This section asks which of 8 crystals that contain nitrogen reaches an effective hole mass of 0.305 mₑ, to within 0.060 mₑ. Candidates are calculated one by one with PBE in Quantum ESPRESSO 7.5. The structures were not relaxed at the level used here. They were relaxed beforehand with PBEsol. Earlier calculations give the band gap of every candidate. These values are collected in the table below.

```
candidate   structure  band gap (eV)
HfTiN2O            Cm           1.56
AlGa2In3N6       P31m           0.59
Y2GaBN4          P3m1           0.80
Al2InN3            Cm           1.68
GaB3P2N2         P3m1           0.59
Li2Mg2PN          R3m           0.68
Sc2BN3           P3m1           2.14
In2BN3           P3m1           0.40
```

For crystals that contain nitrogen, earlier results link band gap and effective hole mass. Those with a larger band gap mostly have a larger effective hole mass. This relation guides the choice.

The first calculation is for Y2GaBN4. It yields an effective hole mass of 1.816 mₑ. Since the result is too high, In2BN3 is chosen next for its smaller band gap of 0.40 eV. It yields 0.175 mₑ. Since the result is too low, AlGa2In3N6 is chosen next for its larger band gap of 0.59 eV. It yields 0.266 mₑ. With this result, the target of 0.305 mₑ is met within the tolerance. The crystal sought has thus been found.